The aim is to identify which of 15 crystals that contain germanium has a band gap of 4.19 eV within 0.20 eV. Candidates are calculated one after another with MS2 in VASP 6.6.1. The geometries are those obtained from an earlier relaxation with r2SCAN. Known values of the mean atomic mass for the candidates are collected in the table below.

| candidate | mean atomic mass (u) |
|---|---|
| Cd2GeSnAs4 (I-4) | 89.5 |
| Si4GeSnO12 (C2) | 27.5 |
| SiGeSn2O8 (I-4) | 38.8 |
| ZnAgAuGeTe4 (I-4) | 119.2 |
| SiGe3 (P2_1/m) | 61.5 |
| Si2GeSnO8 (Pm) | 31.3 |
| Si2GeSnC (Cm) | 51.9 |
| Ge3Te2Se (P-3m1) | 92.0 |
| AlGePbH (P3m1) | 77.0 |
| ZrNbGe2O6 (Amm2) | 42.5 |
| ZrGeO4 (I4_1/a) | 38.0 |
| Mg2GeSnO6 (R3) | 33.6 |
| CoNi3SiGe (P3m1) | 56.0 |
| ZnGa2GeO6 (P-6m2) | 37.3 |
| Ag4SiGeS6 (P1) | 60.4 |

The choice of candidates is guided by earlier results for crystals that contain germanium, in which a higher mean atomic mass mostly goes with a smaller band gap.

The first candidate is Ge3Te2Se, for which a band gap of 0.33 eV is obtained.

The last result falls short of the target. A candidate with a lower mean atomic mass is therefore calculated: Si2GeSnO8 (31.3 u), which yields 2.81 eV.

A lower mean atomic mass is sought in the next candidate because the last result lies below the target. This leads to Si4GeSnO12, with 27.5 u, which gives 4.25 eV.

This crystal is therefore accepted as the one looked for, and the search is concluded.